At which biaxial strain in the (001) plane does the density of TiAl (P4/mmm) come to 4.003 g/cm³, within 0.010 g/cm³? This is determined here by calculations with PET-OMAD-S, carried out in UPET 0.3.1. Runs can be performed at -3, -1.5, 0, +1.5 and +3 %, and at no settings in between.

A first calculation at +1.5 % returns 3.893 g/cm³.

At this point the result is too low. It is known that stretching a crystal usually lowers its density. This points the search toward -1.5 %, where the value is 4.009 g/cm³.

This meets the target of 4.003 g/cm³ within the tolerance, so the search stops after two runs.